At which pressure does the lattice parameter a of Ba2NbInO6 (P4/mmm) come to 4.1789 Å, within 0.0020 Å? Calculations with MACE-MPA-0, performed in MACE, are used to answer this. Calculations are available only at the following settings: 0, 1.5, 3 and 4.5 GPa.

The search begins at 0 GPa, which gives 4.1938 Å.

At this stage the result is too high. It is known that pressure usually shortens the lattice parameters. The search therefore moves to 1.5 GPa, where the value is 4.1798 Å.

This satisfies the tolerance, and the search is concluded.